Task: find the biaxial strain in the (100) plane at which the mean nearest-neighbour distance of Sr3CdFe2O6 (C2/m) reaches 2.1250 Å within 0.0020 Å, using PBE calculations in VASP 6.6.1. The calculations can be run at -1.6, -0.8, 0, +0.8 and +1.6 % and at no other setting.

Start at +1.6 %, which gives 2.1445 Å.
So far the value is too high, and stretching a crystal usually moves its atoms apart. This points to +0.8 %, giving 2.1400 Å.
The last two runs, joined by a straight line, point to about -1.87 %. At -1.6 %, the closest available, the result is 2.1118 Å.
Drawing a straight line through the last two results gives roughly -0.48 %. The closest setting, -0.8 %, yields 2.1247 Å.
This lies within the tolerance. Done after four runs.